This problem asks for the biaxial strain in the (0001) plane that brings the maximum zone-centre phonon frequency without LO shift of Si3N4 (P6_3/m) to 1020 cm⁻¹, within 4 cm⁻¹. Each run is a PBEsol calculation in the unnamed code. Calculations can be carried out only at the following settings: -2.4, -1.2, 0, +1.2 and +2.4 %.

The initial calculation at 0 % yields 1040 cm⁻¹. As the value exceeds the target and one point gives no direction, a second calculation is carried out at +2.4 %. It yields 997 cm⁻¹. Drawing a straight line through the last two points puts the target near +1.1 %. The next run is therefore made at +1.2 %, the nearest available setting, and gives 1019 cm⁻¹. The result agrees with the target of 1020 cm⁻¹ within the tolerance, so the search is complete after three runs.